Matching a required transverse speed of sound within crystals that contain arsenic

For 12 crystals that contain arsenic I look for a transverse speed of sound of 2.577 km/s, allowing 0.090 km/s. The transverse speed of sound is calculated in UPET with PET-MAD-S 1.6, one candidate after another.

I list the candidates with their mean atomic mass, which is known in advance.

```
candidate,structure,mean atomic mass (u)
AlGa2As2N,I-4m2,55.05
Ga2InSbAsP,Pmm2,80.32
Al2InAsP2,Cm,50.94
NaSr2AsI2,P-6m2,87.83
Al2Ga3InAsN5,P3,43.58
Al8As5P3,Cm,42.71
B5As2P3,C2,29.68
In6AsN5,Cm,69.49
CuAsF4,Cmmm,35.74
GaIn2Sb2As,P3m1,102.97
Al2In3Sb3As2,Imm2,91.35
Al5Sb3As2,I-4m2,65.00
```

The choice is guided by a trend seen earlier for crystals that contain arsenic. Where the mean atomic mass is higher, the transverse speed of sound is mostly lower.

1. For Al2Ga3InAsN5, the first candidate, the result is 3.958 km/s.
2. Since the result lies above the target, I choose a candidate with a higher mean atomic mass. It is In6AsN5 (69.49 u), and the result is 2.566 km/s.

This crystal meets the target of 2.577 km/s, so the search ends here.